We look for the biaxial strain in the (0001) plane at which W3MoTe2Se6 (P3m1) has a mean nearest-neighbour distance of 2.569 Å, within 0.001 Å. The runs use PBE+D3(BJ) in VASP. Runs can be carried out at -1.5, -0.75, 0, +0.75 and +1.5 % and at no other setting.

Starting at +0.75 % gives 2.574 Å.

The value so far is too high. Since stretching a crystal usually moves its atoms apart, the next run uses -0.75 %. It gives 2.564 Å.

From the last two runs, a straight line puts the target near 0.00 %. Taking the closest setting, 0 %, gives 2.569 Å.

This meets the target 2.569 Å within the tolerance. The search ends, having taken three runs.

The runs described above are listed below in the order in which they were made.

| strain (%) | mean nearest-neighbour distance (Å) |
|---|---|
| 0.75 | 2.574 |
| -0.75 | 2.564 |
| 0 | 2.569 |